This search looks for a change in volume per atom of 1.390 %, within 0.300 %, among 12 point defects in crystals that contain platinum, calculating one candidate at a time with PBE+D3(BJ) in VASP.

Earlier calculations give the distance to the site's neighbours of each candidate:

```
candidate,crystal structure,defect,mean distance to neighbours (Å)
PtSn2Se5S,Cm,20% As,2.66
Pt2TeS3,P3m1,"As-doped, cell of 24 atoms",2.54
PtSnSeS3,Pm,"V-doped, cell of 24 atoms",2.43
PtSnS4,P2/m,"Te-doped, cell of 24 atoms",2.80
PdPtTe2,R3m,"S-doped, cell of 28 atoms",2.37
PtSnTe4,P2/m,"Bi-doped, cell of 24 atoms",3.07
Ti2Pt3Se10,P-3m1,11.1% Al,2.53
PtSn2S6,P-3m1,"Cl-doped, cell of 36 atoms",2.53
Pt5Te4Se5S,Cm,20% Sb,2.95
Pt2TeSe2S,Pm,25% Bi,2.75
PtTeSe,P3m1,"Br-doped, cell of 27 atoms",2.72
TiPt2Se4S2,P3m1,6.25% As,2.50
```

In earlier results for point defects in crystals that contain platinum, those with a larger distance to the site's neighbours mostly have a larger change in volume per atom. The choice of candidate follows this trend.

The search starts with As-doped Pt2TeS3, which gives 0.644 %. This is too low, so the next candidate has a larger distance to the site's neighbours: PtSn2Se5S with 20% As, at 2.66 Å. It gives -5.877 %. Contrary to the rule, the result for PtSn2Se5S with 20% As is further from the target. Other factors besides the distance to the site's neighbours play a part, and the search proceeds. Since the result lies below the target, Pt5Te4Se5S with 20% Sb comes next, with a larger distance to the site's neighbours of 2.95 Å. Its value is 5.963 %. The last two results, joined by a straight line, place the target at a distance to the site's neighbours of about 2.84 Å. Te-doped PtSnS4, at 2.80 Å, is nearest and gives 2.828 %. Drawing a straight line through the two latest points gives a distance to the site's neighbours near 2.73 Å, so Br-doped PtTeSe (2.72 Å) is next. It gives 1.378 %. That matches the target of 1.390 %, so this is the crystal sought. The search ends after five runs.